# Tuning the volume per atom of CoNiSi4 (P4/mmm) by biaxial strain in the (001) plane

Question: at which biaxial strain in the (001) plane does the volume per atom of CoNiSi4 (P4/mmm) reach 13.079 Å³, within 0.009 Å³? Calculations with PBE in GPAW answer it. The calculations can be done at 0, +0.5, +1 and +1.5 % and at no other setting.

A first calculation at +1 % yields 13.191 Å³. Because stretching a crystal usually gives it more volume and the current value is too high, the next setting to try is +0.5 %. This yields 13.131 Å³. From the last two runs, a straight line puts the target at about +0.07 %. At 0 % the value is 13.075 Å³. The target was 13.079 Å³. This result is within the tolerance, so the search ends.